Tuning the mean nearest-neighbour distance of CdPTe3 (C2/m) through the biaxial strain in the (001) plane

For CdPTe3 (C2/m), we look for the biaxial strain in the (001) plane that brings the mean nearest-neighbour distance to 2.5185 Å, allowing a tolerance of 0.0007 Å. Each run is a PBE+D3(BJ) calculation in VASP 6.6.1. We are restricted here to a fixed set of settings, namely -4.5, -3, -1.5 and 0 %.

We start with 0 % and obtain 2.5289 Å.

We know that stretching a crystal usually moves its atoms apart. With the current value too high, this points to -1.5 % as the next setting, and the run there gives 2.5234 Å.

A straight line through the last two runs reaches the target at about -2.8 %. The nearest setting available is -3 %, which gives 2.5187 Å.

This is within the tolerance, so the search ends here.